## Search for the pressure that gives HfO2 (Pca2_1) the wanted band gap

For HfO2 (Pca2_1), the pressure was sought at which the calculated band gap equals 4.33 eV within 0.01 eV. All runs used PBEsol in VASP. At 0, 2.5, 5, 7.5 and 10 GPa, and at no other setting, runs could be performed.

The search begins at 7.5 GPa, where the result is 4.43 eV. One value that is too high does not indicate how the setting should change, so 5 GPa is tried next and gives 4.39 eV. The last step went in the right direction but not far enough, so the next run is at 2.5 GPa, which gives 4.36 eV. A linear estimate from the last two points puts the target near 0.0 GPa, so the next run is at 0 GPa, the closest available setting. It yields 4.33 eV. This lies within the tolerance, so the search ends here.